To find the share of Be replaced by Mg that brings the refractive index of Be5CdTe6 (P31m) to 2.612 within 0.020, runs with PBEsol in the unnamed code are made at several settings. Runs could be performed at 0, 20, 60, 80 and 100 % and at no other settings.

At 20 %, the first run yields 2.723. Too high as it stands, the result leaves the direction open, so the next run is placed at 60 %. It gives 2.602. That result is within the tolerance, and no further runs were needed.